Objective: find the thickness of a film with (110) faces at which the minimum direct gap of InN (zinc blende) reaches 0.33 eV within 0.03 eV. Each run is a TPSS calculation in VASP 6.6.1. Atomic positions and cell parameters were taken from a preceding r2SCAN relaxation. Runs are available only at the following settings: 5.4, 8.9, 12.5 and 16.1 Å.

Run 1, at 8.9 Å: 0.52 eV. The value is too high, and the direction of change is not yet known. A second run at 5.4 Å gives 0.78 eV. Reversing direction, the run at 16.1 Å gives 0.26 eV. Since the results at 8.9 Å and 16.1 Å bracket the target, 12.5 Å is chosen next. Result: 0.35 eV. The search is terminated: the tolerance is satisfied after four runs.